Sought is the one among 13 films with (001) faces whose ionisation energy equals 7.40 eV within 0.10 eV. Each candidate is calculated in turn with HSE06@PBE using GPAW 26.7.0. Before these calculations, all structures had been relaxed with LDA.

For each candidate, earlier calculations provide the band gap:

```
candidate	crystal structure	film	band gap (eV)
Si5S2O8(001)	–	9 Å, S at the surface	4.2
Mg4ZnO5(001)	Immm	22.1 Å	3.6
HfO2(001)	rutile	4.8 Å	4.1
NaF(001)	rock salt	6.8 Å	7.8
AlGaInN3(001)	P2_1	9.8 Å	2.9
ZrHfO4(001)	P2_1/c	8.0 Å	5.2
CaO(001)	rock salt	14.2 Å	4.3
RbF(001)	rock salt	10.9 Å	6.8
TaNO(001)	P2_1/c	5.1 Å	3.3
PbS(001)	rock salt	8.8 Å	1.4
SiGe(001)	Pmma	16.5 Å, H-capped	1.4
MgSiO3(001)	Pnma	7.1 Å	5.3
BaCO3(001)	Pnma	4.4 Å	5.1
```

Among films with (001) faces, a larger band gap has mostly gone with a higher ionisation energy in earlier results, and the search uses this as a guide.

The search begins with CaO(001), which gives 5.30 eV.

Too low. Moving to a larger band gap, the next choice is RbF(001) (6.8 eV), which yields 7.42 eV.

The target of 7.40 eV is met within the tolerance by this crystal, and no further candidates are needed.